**Which biaxial strain in the (0001) plane gives CaAgGe (P-62m) the wanted density of states near the Fermi level**

At which biaxial strain in the (0001) plane does the density of states near the Fermi level of CaAgGe (P-62m) come to 0.572 states/eV per atom, within 0.004 states/eV per atom? This was answered with PBE calculations in VASP. Runs were possible only at 0, +0.5, +1 and +1.5 %.

The first run, at 0 %, gave 0.547 states/eV per atom.

Run 1, at the end of the range, fell short of the target. The search therefore continued on the one remaining side with +0.5 %, which gave 0.573 states/eV per atom.

The result fell inside the tolerance, so no further runs were made. The search took two runs.

Interpolated between runs, the setting for exactly 0.572 states/eV per atom was about +0.481 %.